## The shear modulus of AlHO2 (Pmn2_1) as a function of biaxial strain in the (001) plane

For AlHO2 (Pmn2_1) I wanted the biaxial strain in the (001) plane at which the shear modulus reaches 140.1 GPa, within 2.0 GPa. I searched for it with PBEsol calculations in Quantum ESPRESSO. Runs can be done at -1.5, 0, +1.5 and +3 % and at no other setting.

The first run, at 0 %, gave 152.2 GPa. The value is too high, and one run alone does not show the direction. A second run at +3 % gave 129.2 GPa. Drawing a straight line through the last two results, I expected the target near +1.6 %. The closest setting I could use was +1.5 %, which gave 141.2 GPa. Since this lies within the tolerance, no further runs were needed. The search took three runs in total.

The runs described above appear in the table below, earliest first.

| strain (%) | shear modulus (GPa) |
|---|---|
| 0 | 152.2 |
| 3 | 129.2 |
| 1.5 | 141.2 |